The task was to find the pressure that brought the mean nearest-neighbour distance of SrTe (rock salt) to 3.27 Å, within 0.01 Å. Calculations were done with PBEsol in ABINIT. The available runs covered 0, 0.5, 1 and 2 GPa and no other settings.

The first run, at 2 GPa, gave 3.25 Å. 0.5 GPa came next and gave 3.29 Å. It was chosen because the value had been too low and pressure usually brings the atoms closer together. From a straight line through the last two points, the target lay at about 1.25 GPa. The run at 1 GPa, the nearest setting, gave 3.27 Å. The value was within the tolerance, which ended the search.